**Finding a match for a given bulk modulus in crystals of space group P4/mmm that contain oxygen**

Search among 14 crystals of space group P4/mmm that contain oxygen for a bulk modulus of 135 GPa, tolerance 4 GPa. Method: MACE-MPA-0 in MACE, one candidate per run.

Earlier calculations give the mean nearest-neighbour distance of each candidate:

| candidate | mean nearest-neighbour distance (Å) |
|---|---|
| Ca2CuAsO4 | 2.1398 |
| Ba3Hf2TaO9 | 2.2552 |
| RbLaRu2O6 | 2.1495 |
| Sr2TaAlO6 | 2.1070 |
| BaCa2PbO | 2.7628 |
| HfAl2PbO6 | 2.0030 |
| MnCd3O4 | 2.3607 |
| Cd2AgH3O | 2.2542 |
| Ca2ZrTiO6 | 2.1438 |
| HfAl2GeO6 | 1.9786 |
| Ca2TiSnO6 | 2.1146 |
| SrNb2SnO6 | 2.2077 |
| Ba3Zr2TaO9 | 2.2646 |
| SrHf2PbO6 | 2.2401 |

In earlier results for crystals of space group P4/mmm that contain oxygen, mean nearest-neighbour distance and bulk modulus mostly move in opposite directions. A larger mean nearest-neighbour distance points to a lower bulk modulus. The next candidate is picked on that basis. Start: RbLaRu2O6, with a bulk modulus of 172 GPa. Too high, so we look for a larger mean nearest-neighbour distance. Ba3Hf2TaO9 has 2.2552 Å. It gives 159 GPa. A straight line through the last two results puts the target at a mean nearest-neighbour distance of about 2.4503 Å. Of those left, MnCd3O4 comes nearest (2.3607 Å). It gives 132 GPa. That matches the target of 135 GPa. This is the crystal sought.